### Data on CdS (zinc blende): strain along [111] under uniaxial stress and the resulting phonon-limited electron mobility at 300 K across the stress

This section records a search for the strain along [111] under uniaxial stress that brings the phonon-limited electron mobility at 300 K across the stress of CdS (zinc blende) to 404 cm²/(V s), with a tolerance of 1 cm²/(V s). All runs use r2SCAN in VASP. Mobilities combine HSE06 bands (VASP) with GGA electron–phonon couplings (Quantum ESPRESSO). Calculations are available only at the following settings: -1.5, -0.75, 0, +0.75 and +1.5 %.

A first calculation at -1.5 % gives 427 cm²/(V s). With the first value too high at an end of the available range, all remaining settings lie on one side of it. Next comes 0 %, at which the result is 415 cm²/(V s). A straight line through the last two runs reaches the target at about +1.38 %. The nearest available setting is +1.5 %, which gives 405 cm²/(V s). That is close enough to 404 cm²/(V s), and no further runs are made. In total three runs were needed.